# Search over biaxial strain in the (0001) plane for a target in-plane stress of ZrPCl (P3m1)

This search looks for the biaxial strain in the (0001) plane at which ZrPCl (P3m1) reaches an in-plane stress of -2.664 GPa, within 0.400 GPa. I ran the calculations with LDA in CP2K 2026.2. Calculations can be carried out at -2.4, -1.2, +1.2 and +2.4 % and at no other setting.

Starting point: -1.2 %, result -1.716 GPa. So far the result is too high. It is known that more stretching needs more tensile stress. On that basis I continued with -2.4 %, which gave -3.601 GPa. I found no setting that gives -2.664 GPa within the tolerance. The settings -2.4 % and -1.2 % are adjacent, and their results lie on either side of the target without reaching it. Of the two, -2.4 % comes closest with -3.601 GPa. Interpolating linearly, the target would be reached at about -1.8 %.